**Finding the share of Mg replaced by Cd for a set lattice parameter a in Mg5ZnO6 (C2/m)**

This entry finds the share of Mg replaced by Cd at which the lattice parameter a of Mg5ZnO6 (C2/m) reaches 14.08 Å, within 0.07 Å. Calculations with MACE-MPA-0 in MACE supply each value. Runs are possible at 0, 40, 60, 80 and 100 % only.

Starting at 100 %, the calculation gives 14.49 Å. The first result, from a setting at the end of the range, lies above the target. The remaining settings all lie on one side, and the search picks 80 % from them. This run returns 14.27 Å. The last two runs, joined by a straight line, point to about 63 %. The search takes 60 %, the nearest available, and obtains 14.04 Å. The value falls within the tolerance of the target, which ends the search.